The question is which of 8 films with (110) faces has a surface energy of 3.2 J/m², within 0.1 J/m². The surface energy is calculated for one candidate at a time, with PET-MAD-S 1.6 in UPET 0.3.1. For each candidate, earlier calculations provide the mean nearest-neighbour distance. The table collects these values.

| candidate | crystal structure | film | mean nearest-neighbour distance (Å) |
|---|---|---|---|
| GaInSe2(110) | P4/mmm | 11.5 Å | 2.7262 |
| NbAlRu2(110) | P4/mmm | 6.6 Å | 2.6023 |
| Ru(110) | fcc | 6.7 Å | 2.5618 |
| PbTe(110) | rock salt | 11.4 Å | 3.1588 |
| AlP(110) | zinc blende | 15.5 Å | 2.3492 |
| Al2RhIr(110) | P4/mmm | 4.2 Å | 2.5505 |
| K(110) | bcc | 18.7 Å | 4.6001 |
| NbC(110) | rock salt | 12.6 Å | 2.1862 |

Earlier results for films with (110) faces help here. In them, mean nearest-neighbour distance and surface energy mostly move in opposite directions. The choice of candidate follows from this.

The first candidate is GaInSe2(110). Its surface energy comes out at 0.3 J/m². The value is too low. We therefore choose a crystal with a smaller mean nearest-neighbour distance. That crystal is NbC(110), with 2.1862 Å. It gives 3.3 J/m². With 3.3 J/m², NbC(110) lies within the tolerance. The search ends after two runs.